At which biaxial strain in the (001) plane does GaAl3N4 (Cm) attain a minimum direct gap of 3.429 eV, within 0.010 eV? PBE+D3 calculations in CP2K address this. Within this study, simulations are restricted to -1, -0.5, 0, +0.5 and +1 %.

At −0.5 %, the initial calculation yields 3.629 eV. This is too high, and one run does not indicate the direction, so a second run at −1 % follows. It gives 3.670 eV.

Since the previous step moved away from the target, the search turns to +0.5 %, yielding 3.515 eV. Following a straight line through the latest pair of runs points to roughly +1.33 %. The calculation at +1 % returns 3.435 eV. This lies within the tolerance of the target, so the search ends after four runs.